## Finding the pressure that gives P3N5 (Imm2) the density we want

Our goal here is a density of 4.024 g/cm³ for P3N5 (Imm2), within 0.020 g/cm³. We vary the pressure and calculate each setting with r2SCAN in VASP 6.6.1. Here the calculations cover 0, 4, 8 and 16 GPa and no other settings.

Running first at 0 GPa, we get 3.635 g/cm³.

Right now we are too low. Here the physics helps: pressure raises the density. That points us to 4 GPa, which gives 3.745 g/cm³.

The linear estimate from the last two runs puts the target at about 14.1 GPa. So we go to 16 GPa, the nearest setting we have, which gives 4.016 g/cm³.

That falls inside the tolerance around the target, and we are done after three runs.

Let's put every run in one table, in the order we made them.

```
pressure (GPa)  density (g/cm³)
0                         3.635
4                         3.745
16                        4.016
```